## Matching a wanted mean nearest-neighbour distance among crystals that contain aluminium

Which of 11 crystals that contain aluminium has a mean nearest-neighbour distance of 1.93 Å, to within 0.02 Å? We calculate the mean nearest-neighbour distance with SevenNet-l3i5 in SevenNet 0.13.0, one candidate at a time.

For every candidate the mean atomic mass is known beforehand, and we list it below.

```
candidate      structure  mean atomic mass (u)
La2LuAlO6         P4/mmm                  57.6
La2ScAlO6          Fm-3m                  44.6
AlGaCo      half-Heusler                  51.9
Al2InAsP2           P3m1                  50.9
Sr2TaAlO6         P4/mmm                  47.9
Li4AlGa3O8            P1                  24.5
YTiAl2O6             R32                  28.7
La3Al2GaO9         P-3m1                  45.6
Al2Cu          CdI2 type                  39.2
AlFe2Mo          Heusler                  58.7
Al4TeSeO4           Cmmm                  37.8
```

Among crystals that contain aluminium, a higher mean atomic mass has mostly gone together with a larger mean nearest-neighbour distance in earlier results, and this guides our choice.

Our first candidate, La2ScAlO6, has a mean nearest-neighbour distance of 2.08 Å.

This is too high, so we turn to a crystal with a lower mean atomic mass: Al4TeSeO4, whose mean atomic mass is 37.8 u. It gives 2.16 Å.

The result for Al4TeSeO4 moved away from the target, against the rule of thumb, so the mean atomic mass is not all that counts. We continue the search. Since we are above the target, we choose a crystal with a lower mean atomic mass. YTiAl2O6, at 28.7 u, gives 1.94 Å.

This crystal meets the requirement, which completes the search.